Exercise: at which biaxial strain in the (111) plane does the Fermi velocity of Ca (fcc) reach 3.744 ×10⁵ m/s, within 0.008 ×10⁵ m/s? We answer this with AM05 calculations in Elk. Structural relaxation was carried out separately, with PBEsol, prior to these calculations. Consider only -1, 0, +1 and +2 %, since runs at any other setting are not possible here.

We begin at -1 % and obtain 3.641 ×10⁵ m/s.

The first value is too low, and it was obtained at an end of the range. Only one direction is left. Setting +1 % gives 3.742 ×10⁵ m/s.

The result is within the tolerance of the target value, so no further run is needed. The search took two runs.